## Finding the biaxial strain in the (0001) plane for a target density in ZnCdTe2 (R3m)

The task is to find the biaxial strain in the (0001) plane that gives ZnCdTe2 (R3m) a density of 5.99 g/cm³. The result may differ from the target by 0.02 g/cm³. Each run uses bond-order in LAMMPS 22 Jul 2025. Runs can be carried out at -4.5, -3, -1.5 and 0 % and at no other settings.

We begin with a run at 0 %. This gives 5.86 g/cm³. At this point the value is too low. The relevant fact is that stretching a crystal usually lowers its density. This points to -3 % as the next setting. The run gives 6.09 g/cm³. Drawing a straight line through the last two results gives about -1.7 % for the target. The nearest setting available is -1.5 %. It yields 5.98 g/cm³. This value is close enough to 5.99 g/cm³. The search ends after three runs.

The following table collects every run described so far. The rows follow the order of the calculations.

| strain (%) | density (g/cm³) |
|---|---|
| 0 | 5.86 |
| -3 | 6.09 |
| -1.5 | 5.98 |